Which of these 8 crystals of space group P6_422 has a volume per atom of 13.8 Å³, within 0.2 Å³? We'll check them one by one, using PBEsol in the unnamed code. Here's the mean atomic mass of each candidate. That part is known already.

| candidate | mean atomic mass (u) |
|---|---|
| GaN | 41.87 |
| BAs | 42.87 |
| SnO2 | 50.24 |
| TaSi2 | 79.04 |
| BP | 20.89 |
| NbSi2 | 49.69 |
| BN | 12.41 |
| VSi2 | 35.70 |

For crystals of space group P6_422, a higher mean atomic mass mostly goes with a larger volume per atom. That is what earlier results show. So it guides our choice.

The first run is BN, and it gives 5.6 Å³. Too low. So next we want a higher mean atomic mass. That's NbSi2, at 49.69 u. It gives 14.4 Å³. Too high. So next we want a lower mean atomic mass. That's BAs, at 42.87 u. It gives 12.6 Å³. That was three runs in total. Put the results next to the search rule and we get a window for the mean atomic mass, from 42.87 u to 49.69 u. None of the untried crystals fits in that window. The nearest value we saw was for NbSi2: 14.4 Å³.